For Ni (fcc), find the share of Ni replaced by Co that gives a lattice parameter a of 3.5049 Å, within 0.0004 Å. Method PET-OMat-S, program UPET 0.3.1. Choice of setting is restricted to 0, 12.5, 87.5 and 100 %.

Beginning at 100 %: 3.5161 Å. With the first run at an end of the range and its value too high, only one direction is left. Running 87.5 % gives 3.5133 Å. Not yet there, so further on to 12.5 %: 3.5059 Å. The last two points, joined by a straight line, give about 2 %. Closest available is 0 %, giving 3.5050 Å. This is within tolerance, and the search ends after four runs.

The runs are collected in the table below, earliest first.

```
share replaced (%),a (Å)
100,3.5161
87.5,3.5133
12.5,3.5059
0,3.5050
```